## Finding a suitable formation energy among crystals that contain magnesium

The task is to find, among 12 crystals that contain magnesium, a crystal whose formation energy is −1.835 eV/atom, to within 0.070 eV/atom. Each candidate is calculated in turn with PBEsol in VASP 6.6.1. We begin with what is already known. Earlier calculations provide the volume per atom for every candidate, and these values are collected here.

<table>
<tr><th>candidate</th><th>volume per atom (Å³)</th></tr>
<tr><td>K4Mg4Sb3As (I4mm)</td><td>30.17</td></tr>
<tr><td>MgHgAsBr (R3m)</td><td>29.98</td></tr>
<tr><td>Ca2MgBi2H4O10 (P-1)</td><td>12.22</td></tr>
<tr><td>MgMnO3 (cubic perovskite)</td><td>9.87</td></tr>
<tr><td>NaMg2 (Cmcm)</td><td>25.45</td></tr>
<tr><td>Mg8TeSe4S3 (R-3m)</td><td>19.86</td></tr>
<tr><td>SrMgO4 (P2_1/c)</td><td>11.90</td></tr>
<tr><td>SrMgSi (P4/nmm)</td><td>25.19</td></tr>
<tr><td>MgHg3O4 (Pm)</td><td>15.98</td></tr>
<tr><td>MgCu2SiSe2S2 (Fmm2)</td><td>19.85</td></tr>
<tr><td>Li4MgRh2Pb (R3m)</td><td>15.27</td></tr>
<tr><td>MgGeSb2 (I-42d)</td><td>31.18</td></tr>
</table>

In earlier results for crystals that contain magnesium, the volume per atom and the formation energy have mostly risen together, so that a larger volume per atom usually means a higher formation energy. We follow this pattern when choosing the next candidate. For the first candidate, MgHgAsBr, the formation energy is −0.423 eV/atom. This is above the target. A smaller volume per atom should help. Li4MgRh2Pb has a volume per atom of 15.27 Å³, and its result is −0.236 eV/atom. Contrary to the rule of thumb, Li4MgRh2Pb takes us further from the target. This shows that the volume per atom is not the only thing that matters, and we go on. Being too high, the result led to the choice of MgMnO3, a crystal with a smaller volume per atom of 9.87 Å³, which yielded −1.789 eV/atom. With this result the search ends: this crystal is the one that was looked for.